Using PBEsol in Quantum ESPRESSO 7.5, we will search for the biaxial strain in the (110) plane at which the density of BaTiO3 (cubic perovskite) comes to 6.454 g/cm³, allowing a deviation of 0.020 g/cm³. For this question, the allowed settings are -4.5, -3, -1.5 and 0 %. A run at any other setting is not possible.

Our first try is at 0 %, and it gives 6.181 g/cm³. So far the value is too low. Since stretching a crystal usually lowers its density, the next setting should lie on the side this points to, so we try -1.5 %. It gives 6.314 g/cm³. A straight line through the last two runs reaches the target at about -3.1 %. The nearest available setting is -3 %, which gives 6.450 g/cm³. We are now within the tolerance, which ends the search after three runs.

To keep track of what we did, the next table gathers each run in the order it was made.

```
strain (%)  density (g/cm³)
0                     6.181
-1.5                  6.314
-3                    6.450
```